Locating a desired value of effective hole mass among crystals that contain oxygen

To find which of 12 crystals that contain oxygen reaches an effective hole mass of 1.165 mₑ to within 0.060 mₑ, candidates were calculated in turn using mBJ as implemented in VASP 6.6.1. All calculations start from geometries that had been relaxed with r2SCAN. For each candidate, the band gap had already been calculated. These values are as follows.

| candidate | band gap (eV) |
|---|---|
| TiO2 (I4_1/amd) | 3.17 |
| CaAlSbO (P6_3mc) | 1.92 |
| AlSbO3 (cubic perovskite) | 1.80 |
| YAlO3 (R-3c) | 6.10 |
| NaBiSO (I4_1md) | 1.08 |
| Y2TaNbO8 (C2) | 4.45 |
| ZrTiSn2O6 (P4mm) | 1.52 |
| Nb2Pb3O8 (C2) | 3.88 |
| Mg2Zn3Cd3O8 (Pm) | 2.25 |
| MgCd3O4 (Pm) | 2.06 |
| Ta3NbAl4O16 (Immm) | 2.85 |
| GaBiO3 (I4/mcm) | 2.44 |

For crystals that contain oxygen, earlier calculations indicate that the effective hole mass is mostly larger where the band gap is larger. The search made use of this. The search begins with Y2TaNbO8, which gives 2.207 mₑ. The result lies above the target, and the search moves to a smaller band gap. For Mg2Zn3Cd3O8 (2.25 eV) the calculation yields 1.156 mₑ. The calculation for Mg2Zn3Cd3O8 yields 1.156 mₑ, in agreement with the target of 1.165 mₑ.